Problem: which of 15 crystals that contain germanium has a maximum zone-centre phonon frequency without LO shift of 253.6 cm⁻¹ within 20.0 cm⁻¹? The maximum zone-centre phonon frequency without LO shift is calculated one candidate at a time with PET-OMat-S in UPET 0.3.1. Values of mean atomic mass, already known for all candidates, are as follows.

```
candidate            mean atomic mass (u)
FeMoGe2 (P2_1)                       74.3
Ti3Ni3SiGe2 (P-62m)                  54.8
Ge3Sn3N8 (P-6)                       49.0
CoRu3Si3Ge (Pm)                      64.9
Ta3Ge5 (Pmmm)                       113.2
HfTaSi3Ge (Cm)                       86.1
Mn2SiGe (P2_1)                       52.6
Ge3C (Cm)                            57.5
Ti4Si3Ge (R3)                        43.5
CaSiGe (R3m)                         46.9
La2Ge (P6_3/mmc)                    116.8
NiRuGe2 (Pmn2_1)                     76.3
CoPd5Si2Ge (Amm2)                    80.0
Ni5Pd3Si2Ge2 (P3m1)                  67.8
TaMoSi3Ge (P4mm)                     72.3
```

The choice is guided by earlier results for crystals that contain germanium, in which a higher mean atomic mass was mostly accompanied by a lower maximum zone-centre phonon frequency without LO shift.

1. The first candidate is La2Ge, with a maximum zone-centre phonon frequency without LO shift of 149.2 cm⁻¹.
2. The result falls short of the target. The next candidate has a lower mean atomic mass: Ta3Ge5 (113.2 u), giving 260.1 cm⁻¹.

This is the crystal sought. The search is complete after two runs.